A target effective electron mass among crystals that contain mercury

The task is to find, among 8 crystals that contain mercury, one whose effective electron mass is 0.15 mₑ, within 0.01 mₑ. Candidates are calculated one after another with TASK in VASP 6.6.1. Structural relaxation was done beforehand, with r2SCAN. For each candidate, the band gap from earlier calculations is listed here.

| candidate | structure | band gap (eV) |
|---|---|---|
| Zn3HgS4 | P3m1 | 2.05 |
| ZnCdHgSe3 | Imm2 | 1.21 |
| ZnCdHgS3 | Imm2 | 1.85 |
| Zn3Hg3Se2S4 | P3m1 | 1.27 |
| Ag2HgSnS4 | Ama2 | 0.42 |
| AlHgSbS | R3m | 0.49 |
| ZnCdHgTe3 | Imm2 | 1.14 |
| MgHgO2 | R-3m | 2.78 |

The choice is guided by earlier results for crystals that contain mercury, where a larger band gap mostly went along with a larger effective electron mass. For Ag2HgSnS4, the first crystal calculated, the effective electron mass is 0.13 mₑ. That's too low, so next is a crystal with a larger band gap: AlHgSbS, at 0.49 eV. It gives 0.13 mₑ. The result is below the target, which points to a crystal with a larger band gap. For ZnCdHgTe3, with a band gap of 1.14 eV, the value obtained is 0.09 mₑ. This step, to ZnCdHgTe3, went against the expected trend and away from the target. So the band gap is only part of the picture, and the search continues. Because the result is too low, Zn3Hg3Se2S4 is calculated next. Its band gap of 1.27 eV is larger, and it yields 0.14 mₑ. The result is close enough to 0.15 mₑ, so we have found the crystal we were after.